The aim here is to find the pressure at which the volume per atom of GaS (R-3m) reaches 21.25 Å³, within 0.09 Å³. This is done with calculations using rev-vdW-DF2 in VASP 6.6.1. Only a fixed set of settings is available for the runs, namely 0, 1, 2 and 4 GPa.

At 0 GPa, the first calculation gives 21.84 Å³.

Because pressure lowers the volume per atom, and the value at this point is too high, it makes sense to move to 1 GPa. This run gave 21.20 Å³.

With this value inside the tolerance, the search is finished.

If the runs are interpolated, the setting for exactly 21.25 Å³ comes out as about 0.92 GPa.